We look for the strain along [001] under uniaxial stress at which the minimum direct gap of V2ZnO6 (C2/m) reaches 2.182 eV, within 0.009 eV, and answer this with PBEsol calculations in GPAW. We restrict the search to -2, -1, 0, +1 and +2 %, since the setup allows runs at these settings only.

The first result is 2.221 eV, at 0 %. This is too high, and one run does not show which way to go, so we make a second run at +2 %. It gives 2.328 eV. A straight line through the last two runs reaches the target at about -0.7 %. The nearest available setting is -1 %, and it gives 2.182 eV. This is within the tolerance, so the search ends.